For GaBSbAs (R3m), we ask which biaxial strain in the (0001) plane gives a volume per atom of 21.3 Å³, with a tolerance of 0.1 Å³, and answer it with r2SCAN runs in GPAW 26.7.0. Runs can be performed at 0, +0.8, +1.6 and +2.4 %, but not at any intermediate setting.

A first run at 0 % gives 20.5 Å³.

The value we have is too low, and stretching a crystal usually gives it more volume. This places the next run at +1.6 %, which returns 21.0 Å³.

A linear estimate from the last two results points to about +2.56 %, so we run at +2.4 % and obtain 21.3 Å³.

This is within the tolerance, so the search ends here after three runs.

The runs are gathered in the table that follows, in the order they were performed.

```
strain (%)  volume per atom (Å³)
0                           20.5
1.6                         21.0
2.4                         21.3
```